The search seeks, among 12 crystals that contain silicon, one with a mean nearest-neighbour distance of 2.426 Å to within 0.030 Å, calculating each candidate in turn with r2SCAN in VASP. Known values of mean atomic mass for the candidates are as follows.

| candidate | mean atomic mass (u) |
|---|---|
| Si3Sn3P8 (Pm) | 49.16 |
| SiGe5 (I-4m2) | 65.21 |
| SiGe2C3 (P3m1) | 34.90 |
| Si3Bi5 (Pm-3m) | 141.14 |
| SiGe5P8 (Pm) | 45.64 |
| VSiGe (Fdd2) | 50.55 |
| Zn2SiO4 (Cmmm) | 31.83 |
| Si3Ge (Fmm2) | 39.22 |
| Si5Ge3Sn2 (R3m) | 59.57 |
| V2CoRuSi2 (Pmn2_1) | 53.01 |
| ZrTi6PtSi8 (Pm) | 49.89 |
| ZnInSiN3 (Cc) | 41.72 |

The choice is guided by earlier results for crystals that contain silicon, in which the mean nearest-neighbour distance is mostly larger where the mean atomic mass is higher. The first calculation, of Si3Sn3P8, yields 2.311 Å. Since the value is too low, Si5Ge3Sn2 follows, with its higher mean atomic mass of 59.57 u. The result is 2.436 Å. It is thus the crystal sought, found after two runs.